### Selection by ionisation energy from films that contain tungsten

This entry searches 8 films that contain tungsten for an ionisation energy of 5.033 eV within 0.100 eV, calculating one candidate at a time by r2SCAN in the unnamed code.

For each candidate, the table gives its mean nearest-neighbour distance from earlier calculations.

<table>
<tr><th>candidate</th><th>crystal structure</th><th>film</th><th>mean nearest-neighbour distance (Å)</th></tr>
<tr><td>CuWO4(010)</td><td>P2/c</td><td>11.0 Å</td><td>1.8429</td></tr>
<tr><td>SrW2O6(010)</td><td>C2/m</td><td>8.8 Å</td><td>1.9168</td></tr>
<tr><td>WPbO4(001)</td><td>I4_1/a</td><td>11.9 Å</td><td>1.9079</td></tr>
<tr><td>WMoSi2C4(11-20)</td><td>P3m1</td><td>7.7 Å</td><td>1.8821</td></tr>
<tr><td>WMoN2(11-20)</td><td>P3m1</td><td>5.9 Å</td><td>1.9621</td></tr>
<tr><td>NiWO4(010)</td><td>P2/c</td><td>11.2 Å</td><td>1.8406</td></tr>
<tr><td>WO3(11-20)</td><td>P6/mmm</td><td>8.7 Å</td><td>1.9064</td></tr>
<tr><td>Rh2WO6(001)</td><td>P4_2/mnm</td><td>18.0 Å</td><td>1.9281</td></tr>
</table>

For films that contain tungsten, earlier results show that a lower ionisation energy mostly comes with a larger mean nearest-neighbour distance. This guides my choice among the candidates. I start with NiWO4(010) and obtain 7.832 eV. That is too high, so I turn to a crystal with a larger mean nearest-neighbour distance: Rh2WO6(001), whose mean nearest-neighbour distance is 1.9281 Å. It gives 4.305 eV. A linear estimate from the last two results places the target near a mean nearest-neighbour distance of 1.9100 Å. The closest remaining candidate is WPbO4(001) (1.9079 Å). It gives 7.424 eV. From the last two results, a straight line points to a mean nearest-neighbour distance of about 1.9234 Å. I take SrW2O6(010), whose mean nearest-neighbour distance of 1.9168 Å is the closest remaining, and get 6.140 eV. After four runs, I have not found a suitable crystal. The results and the search rule place the mean nearest-neighbour distance of the wanted crystal between 1.9168 Å and 1.9281 Å, and no candidate left untried lies in that interval. The nearest value I obtained was 4.305 eV, for Rh2WO6(001).